# Finding the pressure that gives SrCaSi (Pnma) a chosen lattice parameter a

Runs with PET-OMAD-S in UPET are used to find the pressure that brings the lattice parameter a of SrCaSi (Pnma) to 7.23 Å, within 0.03 Å. Calculations are available only at 0, 2, 4 and 8 GPa.

Starting at 0 GPa, the value is 7.92 Å. 2 GPa comes next and gives 7.75 Å. It was chosen because the value so far is too high and pressure usually shortens the lattice parameters. The last two runs, joined by a straight line, point to about 8.1 GPa. At 8 GPa, the nearest available setting, the value is 7.24 Å. This meets the target of 7.23 Å within the tolerance after three runs.